Goal: a minimum direct gap of 3.07 eV (tolerance 0.10 eV) among 9 crystals that contain phosphorus. Method: optB86b-vdW in VASP 6.6.1, one candidate per run. Structural relaxation was done separately, with PBE, before these runs.

For every candidate, the mean atomic mass was known beforehand. It is listed below.

```
candidate    structure  mean atomic mass (u)
Ba2SbPO6         Fm-3m                  52.3
Ga3As2P           P3m1                  65.0
Pb2SbPO6         Fm-3m                  66.3
ZnGeP2           I-42d                  50.0
InP        zinc blende                  72.9
Ca2SbPO6         Fm-3m                  32.9
Al4SbAs2P           Cm                  51.3
Sr2SbPO6         Fm-3m                  42.4
PbSbPO6           P312                  50.7
```

Earlier results for crystals that contain phosphorus show that those with a higher mean atomic mass mostly have a smaller minimum direct gap. I use this to guide the choice.

My first calculation was for Ba2SbPO6. It gave 2.55 eV.

Since the value falls short of the target, I took ZnGeP2, whose mean atomic mass is lower at 50.0 u. The result was 1.15 eV.

Against the rule of thumb, ZnGeP2 moved away from the target. Since the mean atomic mass does not decide everything, I carried on. To bring the value up, I picked Ca2SbPO6, with a lower mean atomic mass (32.9 u), and got 3.19 eV.

Since the value exceeds the target, I took Sr2SbPO6, whose mean atomic mass is higher at 42.4 u. The result was 3.08 eV.

With this result inside the tolerance, I have found the crystal, after four runs.